The question is which of 13 crystals that contain sulfur has an effective hole mass of 0.264 mₑ, within 0.030 mₑ. The effective hole mass is calculated with r2SCAN in the unnamed code, one candidate at a time.

The table below lists the minimum direct gap for each candidate, taken from earlier calculations.

```
candidate  structure  minimum direct gap (eV)
MgPb2SeS2      P-3m1                     1.23
Lu4S5O            C2                     2.93
CuAg2PS4         I-4                     1.61
AlGaAu2S4        I-4                     0.84
Cd2HgSeS2         Cm                     0.71
MgHgS2         I-42d                     1.70
La4TeSO4        Cmmm                     2.85
ZnS              R3m                     2.73
Mg6SeS5        P-62m                     3.87
Zn3SeS2         Imm2                     2.31
HgPb2SeS2      P-3m1                     0.94
HfS2          Pca2_1                     1.77
Bi4TeSO4        Cmmm                     1.47
```

For crystals that contain sulfur, earlier calculations indicate that where the minimum direct gap is larger, the effective hole mass is mostly larger as well. This trend steers the search.

The calculation for HfS2, the first candidate, yields an effective hole mass of 0.392 mₑ.

Since the result lies above the target, the next candidate should have a smaller minimum direct gap. The crystal MgPb2SeS2, with 1.23 eV, gives 0.256 mₑ.

This meets the target of 0.264 mₑ within the tolerance, so this crystal is the match, after two runs.